Candidates among crystals of space group P1 for a specified density

This brief looks among 10 crystals of space group P1 for one with a density of 4.2 g/cm³, with a tolerance of 0.1 g/cm³. Runs use r2SCAN+D3(BJ) in the unnamed code, one candidate at a time. Known values of the mean atomic mass for the candidates:

```
candidate      mean atomic mass (u)
Zr4Se3S5                         64
Ti3Te4S2                         80
AlIn3Se4                         86
BeCu2GeTe3Se                     84
BeCu2GeTeSe3                     72
AlGa3Te10                       108
AlGaB10As2N10                    21
AlInSO2                          41
GaB5AsN5                         22
MgZnCd2TeSe3                     85
```

Within crystals of space group P1, earlier results link a higher mean atomic mass to a higher density in most cases. I let this steer the search.

1. My first run is for AlIn3Se4. The density is 5.4 g/cm³.
2. Too high. I pick AlInSO2, with a lower mean atomic mass of 41 u, and get 4.2 g/cm³.

This crystal fits the requirement. Search complete.